Screening crystals of space group Cmme for a target maximum zone-centre phonon frequency without LO shift

Which of 10 crystals of space group Cmme has a maximum zone-centre phonon frequency without LO shift of 503.1 cm⁻¹ within 10.0 cm⁻¹ is determined by PET-OMat-S calculations in UPET 0.3.1, one candidate at a time. The table lists the mean nearest-neighbour distance of the candidates, taken from earlier calculations.

```
candidate,mean nearest-neighbour distance (Å)
NaLi3Se2,2.4459
CoCu,2.4139
ScGeSbS4,2.6458
HfCoIrSi2,2.4060
WMo3,2.7375
HfCoNiSi2,2.3659
Li3TlSe2,2.5245
Li3AgSe2,2.4086
Al2CuRu,2.5600
HfCoRuSi2,2.4021
```

For crystals of space group Cmme, earlier results show that a larger mean nearest-neighbour distance mostly goes with a lower maximum zone-centre phonon frequency without LO shift, and the choice of candidates follows this.

We start with CoCu, which gives 278.5 cm⁻¹.

This is too low, so a crystal with a smaller mean nearest-neighbour distance is next: HfCoNiSi2, at 2.3659 Å. It gives 505.9 cm⁻¹.

This is within tolerance of the target, 503.1 cm⁻¹, so this crystal is the one sought. The search took two runs.